## Finding the biaxial strain in the (001) plane at which TiMnGa2 (Cmmm) reaches a given volume per atom

The task is to determine at which biaxial strain in the (001) plane the volume per atom of TiMnGa2 (Cmmm) comes to 14.54 Å³ within 0.02 Å³. Each run is a SevenNet-l3i5 calculation in SevenNet 0.13.0. We are restricted to the settings 0, +0.75, +1.5 and +2.25 %, and no other runs can be performed.

The first run, at 0 %, gives 14.40 Å³. So far the value is too low. Since stretching a crystal usually gives it more volume, the next setting should lie on the side that corrects this, and we therefore try +0.75 %, which gives 14.50 Å³. Since the last step helped but fell short, we go on to +1.5 %, which gives 14.60 Å³. The search therefore ends without a setting that satisfies the tolerance. Between the neighbouring settings +0.75 % and +1.5 % the result passes through the target of 14.54 Å³, but neither run lands close enough to it. The best we can offer is +0.75 %, with 14.50 Å³. Interpolating linearly between the two results, we would expect to reach the target at about +1.05 %.